Goal: find the pressure at which In2Ag3Au (P-6m2) has a density of 11.84 g/cm³ within 0.08 g/cm³, using PET-OMAD-S calculations in UPET. At settings other than 0, 2, 4 and 8 GPa, no runs can be done.

First run: 0 GPa, giving 11.18 g/cm³. It is known that pressure raises the density. With the current value too low, that points to 4 GPa, and the run there gives 11.63 g/cm³.

That step went the right way but not far enough, so 8 GPa is next. It gives 12.01 g/cm³. No setting meets the tolerance. The neighbouring settings 4 GPa and 8 GPa bracket the target of 11.84 g/cm³, but neither result lies close enough. Closest is 8 GPa, at 12.01 g/cm³. A straight line between the two results reaches the target at about 6.2 GPa.